PET-MAD-S 1.6 calculations in UPET 0.3.1 are used to find at which strain along [010] under uniaxial stress the density of TiNbSi2Ge2 (F222) equals 6.31 g/cm³, within 0.01 g/cm³. Calculations can be carried out only at the following settings: -2, -1, 0, +1 and +2 %.

Starting at 0 %, the result is 6.27 g/cm³. So far the result is too low, and stretching a crystal usually lowers its density. This points to -2 % as the next setting, which yields 6.36 g/cm³. From a linear estimate through the last two runs, the target lies near -0.9 %. The run at -1 %, the closest available, gives 6.31 g/cm³. This meets the target of 6.31 g/cm³ within the tolerance, and no further runs are needed after three runs.